Screening crystals that contain lithium for a wanted maximum zone-centre phonon frequency without LO shift

Which of these 12 crystals that contain lithium reaches a maximum zone-centre phonon frequency without LO shift of 482.2 cm⁻¹ (within 9.0 cm⁻¹)? We check one candidate after another with PET-OMat-S calculations in UPET.

Earlier calculations give the mean nearest-neighbour distance for each candidate:

| candidate | structure | mean nearest-neighbour distance (Å) |
|---|---|---|
| LiPSe2 | P4/mmm | 2.597 |
| Li2TaNbO6 | P4/m | 2.069 |
| Li2FeCl4 | Cmmm | 2.505 |
| LiAlS2 | P3m1 | 2.243 |
| Li2ZnSi3 | P3m1 | 2.507 |
| LiNd2AgBi4 | P-4m2 | 3.117 |
| Li2Cd2SbN | R3m | 2.375 |
| LiGd2ZnIn2 | P-6m2 | 2.962 |
| Li2Sc | I4/mmm | 2.887 |
| LiMgPdSn | F-43m | 2.818 |
| LiGaS2 | R-3m | 2.524 |
| Li4CuAgBi2 | R3m | 2.846 |

In earlier results for crystals that contain lithium, the crystals with a lower maximum zone-centre phonon frequency without LO shift were mostly the ones with a larger mean nearest-neighbour distance, so we use the mean nearest-neighbour distance to guide the search.

The first candidate is Li4CuAgBi2, and its maximum zone-centre phonon frequency without LO shift comes out as 323.0 cm⁻¹. The result is below the target, so we move to a smaller mean nearest-neighbour distance and try Li2ZnSi3, at 2.507 Å. It gives 363.4 cm⁻¹. To bring the value up, we choose a crystal with a smaller mean nearest-neighbour distance, namely LiAlS2 (2.243 Å). The result is 554.1 cm⁻¹. Drawing a straight line through the last two points, the target should be near a mean nearest-neighbour distance of 2.343 Å. We take Li2Cd2SbN (2.375 Å), the nearest one left, and get 485.9 cm⁻¹. This crystal meets the target of 482.2 cm⁻¹ within the tolerance, and the search ends.